Finding a target longitudinal speed of sound among crystals that contain selenium

The aim is to find, among 16 crystals that contain selenium, one with a longitudinal speed of sound of 2.76 km/s, within 0.10 km/s. Candidates are calculated one by one with MACE-MPA-0 in MACE.

Earlier calculations give the volume per atom of each candidate:

```
candidate            volume per atom (Å³)
LaYSe3 (P3m1)                      28.912
Pb2SeS (Pmn2_1)                    28.921
CaTiSeO2 (P3m1)                    15.220
Al2Cu2SeS3 (C2)                    19.627
Zn2Cu4GeSnSe8 (C2)                 23.295
Ca4Te3Se (Pm-3m)                   31.285
Hg2SeS (R-3m)                      23.260
Ta3SnSe6 (P6_3/mcm)                24.234
Lu2Se2S (P-6m2)                    28.492
CuSeCN (R3m)                       19.819
Si3SeO8 (C2)                       15.085
Cd2SeO (P-4m2)                     22.197
In2Ag2Te3Se (Fmm2)                 33.491
In2CdTe2Se2 (Aem2)                 34.022
Cd3TeSeS (P3m1)                    30.962
CaMg3Se4 (Cm)                      29.157
```

Trend from earlier results, limited to crystals that contain selenium: larger volume per atom, mostly lower longitudinal speed of sound. Candidates are picked accordingly.

For CuSeCN, the first candidate, the longitudinal speed of sound comes out as 4.08 km/s. The result exceeds the target. Next is a crystal with a larger volume per atom, Lu2Se2S (28.492 Å³), which gives 3.74 km/s. Since the value is above the target, a candidate with a larger volume per atom follows: In2CdTe2Se2, at 34.022 Å³. Result: 2.82 km/s. This is the crystal sought, and the search ends.